The change in volume per atom across point defects in crystals that contain oxygen and the search for a target value

We search 12 point defects in crystals that contain oxygen for a change in volume per atom of 4.30 %. The tolerance is 0.30 %. Candidates are calculated one at a time with PBE in Quantum ESPRESSO 7.5.

For each candidate, earlier calculations provide the distance to the site's neighbours. These values are collected below.

```
candidate,crystal structure,defect,mean distance to neighbours (Å)
KLaTi2O6,Amm2,"Cl-doped, cell of 30 atoms",2.43
AlInCu2O4,R-3m,"Pb-doped, cell of 32 atoms",2.28
HfWO5,Pmma,"Mo-doped, cell of 28 atoms",1.91
YTaO4,P2/c,12.5% N,2.00
GaBO3,R-3c,16.7% N,1.46
MgZn2Cd2O5,R3m,"Sn-doped, cell of 30 atoms",2.16
SrRuO3,Imma,16.7% Cl,2.40
Mg4SiGeO8,P3m1,25% Ag,2.38
Sr3PbO,Pm-3m,"Cl-doped, cell of 35 atoms",2.87
SnPb2O4,P4_2/mbc,"Al-doped, cell of 28 atoms",1.98
TaNbO5,Pmc2_1,10% N,2.01
Zr3HfO8,I-42m,"Y-doped, cell of 24 atoms",2.27
```

The trend holds within point defects in crystals that contain oxygen. Earlier results link a larger distance to the site's neighbours to a larger change in volume per atom in most cases. So the distance to the site's neighbours guides the choice. The first candidate is Al-doped SnPb2O4. Its change in volume per atom comes out as -4.01 %. The last result is too low. So the next candidate has a larger distance to the site's neighbours: Cl-doped Sr3PbO, at 2.87 Å. It gives 4.17 %. This is the crystal we were looking for. Its result matches the target, 4.30 %.